# Finding the pressure at which WMo3Te8 (Imm2) has the desired lattice parameter b

Runs with r2SCAN+rVV10 in VASP were used to locate the pressure at which the lattice parameter b of WMo3Te8 (Imm2) equals 27.701 Å to within 0.080 Å. Calculations can only be done at 0, 1.5, 3, 4.5 and 6 GPa.

The first run, at 4.5 GPa, gives 27.004 Å. So far the value is too low. The next setting follows from the fact that pressure usually shortens the lattice parameters, which points to 3 GPa. Its result is 27.326 Å. A straight line through the last two runs reaches the target at about 1.3 GPa. The nearest available setting is 1.5 GPa, which gives 27.754 Å. That is within the tolerance, so the search stops here.